### The mean nearest-neighbour distance of Nb2AlC (P6_3/mmc) as a function of thickness of a film with (10-10) faces: locating a target value

At which thickness of a film with (10-10) faces does Nb2AlC (P6_3/mmc) reach a mean nearest-neighbour distance of 2.307 Å, within 0.002 Å? We determine this by PBEsol calculations with the unnamed plane-wave code. In this protocol, the allowed settings are fixed to 5.4, 8, 10.7 and 13.4 Å. Intermediate settings cannot be run.

Run 1 is made at 10.7 Å. Result: 2.300 Å. The value is below the target. A single run does not show the direction, so we try 5.4 Å next and obtain 2.276 Å. The direction was wrong. We therefore go to 13.4 Å, on the opposite side, and obtain 2.307 Å. This lies within the tolerance around the target of 2.307 Å, so the search ends after three runs.